Which of 9 crystals of space group I422 has a longitudinal speed of sound of 3.893 km/s, within 0.090 km/s? The longitudinal speed of sound was calculated for one candidate at a time with PET-OMat-S in UPET 0.3.1. Each candidate is listed below together with its known mean atomic mass.

| candidate | mean atomic mass (u) |
|---|---|
| ZnAl4Pd | 46.62 |
| PtRhPb4 | 187.80 |
| MnFeGe4 | 66.88 |
| NiRhPb4 | 165.07 |
| HgPdPb4 | 189.30 |
| In4NiCu | 96.92 |
| In4CuPd | 104.87 |
| Ta4NiPt | 162.93 |
| Ga4CuIr | 89.11 |

Within crystals of space group I422, the mean atomic mass and the longitudinal speed of sound have mostly moved in opposite directions in earlier results, those with a higher mean atomic mass having a lower longitudinal speed of sound. The next candidate is chosen accordingly.

1. Starting with HgPdPb4, the result is 2.349 km/s.
2. As the result falls short of the target, the search moves to a lower mean atomic mass. The next candidate, In4CuPd (104.87 u), yields 3.141 km/s.
3. To raise the result, a candidate with a lower mean atomic mass is needed. MnFeGe4, at 66.88 u, gives 5.119 km/s.
4. Linear estimate from the last two results: a mean atomic mass of about 90.43 u. The closest remaining candidate is Ga4CuIr, at 89.11 u. It gives 3.951 km/s.

The result falls within the tolerance, so this crystal is the one that was looked for, and the search ends after four runs.